The question is which share of N replaced by P brings the volume per atom of TaNb3N4 (Pmm2) to 12.278 Å³, within 0.300 Å³. Each run uses r2SCAN in VASP 6.6.1. Only the settings 0, 25, 50, 75 and 100 % are available for runs.

At 0 %, the result is 10.852 Å³. The first run used the extreme setting and gave a value that is too low, so only settings on one side remain. The next is 50 %, which gives 13.532 Å³. A straight line through the last two runs reaches the target at about 27 %. The nearest available setting, 25 %, gives 12.113 Å³. The result lies within tolerance, and the search is complete after three runs.